Adjusting the biaxial strain in the (111) plane to reach a wanted volume per atom in MnNi3 (Cu3Au type)

Our target is a volume per atom of 11.37 Å³ for MnNi3 (Cu3Au type), with a tolerance of 0.01 Å³. The quantity to vary is the biaxial strain in the (111) plane. Calculations are done with MACE-MPA-0 in MACE 0.3.16. The calculations are limited to the settings -0.5, 0, +0.5 and +1 %.

Step 1: run at 0 %. The value is 11.44 Å³.

We have a value that is too high. It is known that stretching a crystal usually gives it more volume. That points the search toward -0.5 %. With -0.5 % we obtain 11.36 Å³.

This is within the tolerance. The search ends here.

If we interpolate between the runs, the exact value 11.37 Å³ lies at roughly -0.438 %.